For AlGaAsP (R3m), we look for the share of P replaced by Sb that brings the band gap to 1.645 eV, within 0.050 eV. Each setting is calculated with evGW0@PBEsol, using VASP. Before these calculations, the structures had been relaxed with PBEsol. Only the following settings can be run: 0, 33.3, 66.7 and 100 %.

Run 1 is at 100 %. It gives 0.925 eV.

Next run: 33.3 %, which gives 1.618 eV. It was chosen because the first run used a setting at one end of the range and gave too low a value, so all remaining candidates lie on one side.

Since this lies within the tolerance, the setting is accepted and the search ends.